Calculations with PET-OMat-S+D3(BJ), carried out in UPET 0.3.1, are used to find the pressure that brings the lattice parameter c of Ba3ZrTi2O9 (Pmm2) to 4.1102 Å, within 0.0080 Å. Of all possible settings, only 0, 1.5, 3 and 6 GPa are covered by calculations.

A first calculation at 0 GPa returns 4.1731 Å.
It is known that pressure usually shortens the lattice parameters. With the current value too high, the next run uses 1.5 GPa and yields 4.1490 Å.
Drawing a straight line through the two latest results puts the target near 3.9 GPa. At 3 GPa, the nearest setting, the result is 4.1272 Å.
A further step in the same direction, to 6 GPa, returns 4.0884 Å.
The search ends without a match. The target of 4.1102 Å falls between the results for 3 GPa and 6 GPa, two neighbouring settings, and neither is within the tolerance. 3 GPa is closer, with 4.1272 Å, and a straight line between the results meets the target at about 4.3 GPa.